Which biaxial strain in the (11-20) plane gives TiSiC2 (P3m1) a density of 3.606 g/cm³, to within 0.005 g/cm³? LDA runs in VASP 6.6.1 settle this. The accessible settings are limited to -0.8, 0, +0.8 and +1.6 %.

The first run, at 0 %, gives 3.680 g/cm³.
+0.8 % is chosen next, because the value is too high and stretching a crystal usually lowers its density. It gives 3.643 g/cm³.
The last two runs give a linear estimate of about +1.60 %. At +1.6 %, the nearest available setting, the result is 3.606 g/cm³.
At +1.6 % the value is 3.606 g/cm³, which meets the target of 3.606 g/cm³. The search took three runs.